A minimum direct gap of 0.449 eV, to within 0.080 eV, is wanted from among 11 crystals that contain tin. The minimum direct gap is worked out in the unnamed code with PBEsol, one crystal at a time. Earlier calculations give the formation energy of each candidate, as listed below.

```
candidate	structure	formation energy (eV/atom)
Sn2Bi2O7	Fd-3m	-1.547
Sn3N4	Fd-3m	0.076
SiGeSn2O8	P2/m	-1.909
SrAl2SnO6	I-42m	-2.536
ZrSnPb2O6	Fm-3m	-1.981
CaCdSn2P4	I-4	-0.243
Mg2SnS3	P-3m1	-1.102
SiGe2SnO8	P3m1	-1.764
Sr2TiSnO6	Pmm2	-2.758
SnCO4	C2/m	-1.105
Ti2SnPb3O9	Cmmm	-2.053
```

Among crystals that contain tin, a higher formation energy has mostly gone with a smaller minimum direct gap in earlier results. The search uses this as a guide, within crystals that contain tin. For Sn2Bi2O7, the first candidate, the minimum direct gap is 2.919 eV. That is too high, so next comes a crystal with a higher formation energy: CaCdSn2P4, at -0.243 eV/atom. It gives 0.755 eV. On a linear estimate the target needs a formation energy of about -0.059 eV/atom. Among the remaining candidates, Sn3N4 is closest at 0.076 eV/atom. Its result is 0.472 eV. This is the crystal that was looked for, so the search ends here.